The question is which pressure gives LaScO3 (P-6m2) a mean nearest-neighbour distance of 2.2053 Å, to within 0.0020 Å. I answered it with vdW-DF-C09 calculations in SIESTA. Runs are only available at 0, 1.5, 3 and 6 GPa.

First run at 0 GPa, result 2.2152 Å. The value is too high, and since pressure usually brings the atoms closer together, the next run uses 3 GPa. It gives 2.1974 Å.

The last two runs, joined by a straight line, put the target near 1.7 GPa. The closest available, 1.5 GPa, gives 2.2061 Å. Close enough to 2.2053 Å, so that ends the search after three runs.